Among 13 crystals of space group C2/m that contain oxygen, one with a band gap of 4.526 eV to within 0.100 eV is sought. Each candidate in turn is calculated with LDA in CP2K. Before these calculations, the structures were relaxed with PBEsol.

Below, each candidate is listed with its mean atomic mass, which is already known.

\begin{tabular}{lr}
\hline
candidate & mean atomic mass (u) \\
\hline
ZrTiO4 & 33.8 \\
PbGeO3 & 65.6 \\
NaCrO2 & 26.7 \\
Al2O3 & 20.4 \\
V2NiO6 & 28.5 \\
NaSc2AgO4 & 35.6 \\
MgGeO3 & 29.0 \\
La2MnAlO6 & 45.6 \\
MgZnO2 & 30.4 \\
Al2Ga2SiO8 & 26.9 \\
KSc2AgO4 & 37.6 \\
AlGaO3 & 28.9 \\
CuCrO2 & 36.9 \\
\hline
\end{tabular}

Earlier results for crystals of space group C2/m that contain oxygen show that those with a higher mean atomic mass mostly have a smaller band gap. This relation guides the choice among the candidates.

1. The first candidate is AlGaO3, whose band gap comes out as 3.220 eV.
2. Too low a result calls for a lower mean atomic mass. The choice falls on Al2O3, whose mean atomic mass is 20.4 u, and it gives 4.480 eV.

The search ends with Al2O3, whose value of 4.480 eV lies within the tolerance, after two runs.